We look for a crystal with a band gap of 3.3 eV, within 0.1 eV. There are 13 crystals that contain tin to choose from. Each candidate is calculated on its own, with optB88-vdW in CP2K 2026.2. We did not relax the structures with the same method. The relaxation was done before, with r2SCAN. The mean atomic mass of each candidate is already known. It is listed below.

| candidate | mean atomic mass (u) |
|---|---|
| Si4SnC5 (R3m) | 29.1 |
| SnPb4Te5 (R-3m) | 158.6 |
| Rb2SnPbF6 (P4/mmm) | 61.1 |
| Cu2AuPd6Sn3 (Pmmm) | 109.9 |
| Zr5AuSn3 (P6_3/mcm) | 112.1 |
| Cs2SnPbF6 (P4/mmm) | 70.6 |
| Nb6AlSnC2 (Fm-3m) | 72.7 |
| SrMg2InSn (I4mm) | 74.0 |
| Au5Sn (R32) | 183.9 |
| GeSnO4 (P-42_1m) | 42.6 |
| SnSiO4 (Cc) | 35.1 |
| AuSn4 (Ccce) | 134.4 |
| HfSn3O8 (Cmmm) | 55.2 |

Among crystals that contain tin, the band gap is mostly smaller where the mean atomic mass is higher. This is known from earlier results. We choose candidates with it in mind.

The search begins with Nb6AlSnC2, which gives 0.0 eV. This falls short. We try SnSiO4, with a lower mean atomic mass of 35.1 u. It gives 3.3 eV. The search ends here, after two runs. This is the crystal we looked for.